At which strain along [0001] under uniaxial stress the Fermi velocity of MgZrBi2 (R-3m) comes to 4.91 ×10⁵ m/s, within 0.01 ×10⁵ m/s, is settled here by calculations with PBEsol in SIESTA. Only the settings -1, -0.5, 0, +0.5 and +1 % were available for the runs.

With -1 % as the first setting, the result is 5.03 ×10⁵ m/s. A value that is too high at an end of the range leaves just one direction to go. So the search moves to 0 %. This run gives 4.96 ×10⁵ m/s. According to a linear estimate from the last two runs, the target lies near +0.71 %. The closest available setting, +0.5 %, gives 4.91 ×10⁵ m/s. The run at +0.5 %, with 4.91 ×10⁵ m/s, meets the target of 4.91 ×10⁵ m/s. In all, three runs were needed.